Which biaxial strain in the (001) plane gives AlB3PN3 (Cm) a band gap of 1.00 eV, within 0.03 eV? To find out, we calculate the band gap with PBEsol in SIESTA at several settings. We can carry out runs at 0, +1, +2 and +3 % and at no other settings.

The search opens with a run at 0 %, which gives 0.49 eV.

Starting at an end of the range gave a value that was too low. That leaves a single direction to search in, and the next choice is +2 %. It yields 0.87 eV.

Drawing a straight line through the last two results, we expect the target at roughly +2.7 %. We run at +3 %, the closest available setting, and obtain 1.02 eV.

The search is finished, since this value is close enough to 1.00 eV. It took three runs.